### Which of the films that contain gallium has the wanted ionisation energy

We search 8 films that contain gallium for one with an ionisation energy of 5.01 eV, within 0.04 eV. Each candidate is calculated separately with PBE in GPAW. The structures were relaxed beforehand with PBEsol.

The table lists the band gap of each candidate from earlier calculations.

| candidate | crystal structure | film | band gap (eV) |
|---|---|---|---|
| Al4GaP5(100) | I-4 | 17.3 Å | 0.9 |
| Al4GaAs5(100) | I-4 | 13.5 Å | 0.6 |
| Ga3AsP2(100) | Imm2 | 7.8 Å | 1.2 |
| Ga3Sb2P(10-10) | – | 11 Å, P at the surface | 0.4 |
| Ga2InSb2As(11-20) | P3m1 | 8.6 Å | 0.8 |
| GaInTe2(11-20) | R-3m | 4.2 Å | 0.4 |
| GaNO4(100) | I-4 | 9.1 Å | 3.1 |
| Ga3Bi2P(100) | Imm2 | 8.5 Å | 0.6 |

Earlier results show a trend for films that contain gallium. A larger band gap usually comes with a higher ionisation energy. We choose candidates with this in mind. The search begins with GaNO4(100). The result is 7.41 eV. Since the result is too high, the next candidate has a smaller band gap: Al4GaP5(100), at 0.9 eV, giving 5.56 eV. This is too high, so we pick a crystal with a smaller band gap: GaInTe2(11-20), at 0.4 eV. It gives 5.02 eV. This crystal fits, and the search is done after three runs.